# Number of layers as a control on the minimum direct gap of GeSe (Pnma)

Which number of layers gives GeSe (Pnma) a minimum direct gap of 0.935 eV, within 0.010 eV, is the question here, and calculations with LDA in GPAW 26.7.0 settle it. We take the geometries from an earlier relaxation with rev-vdW-DF2. Only the settings 1, 2, 3 and 4 layers enter the calculations, so the answer must come from among them.

The search starts at 4 layers, where the result is 0.825 eV.

Because the opening run already sits at the end of the range and falls short of the target, the search can only continue in one direction. The next run uses 2 layers and yields 0.940 eV.

This meets the target of 0.935 eV within the tolerance, so no further runs are needed.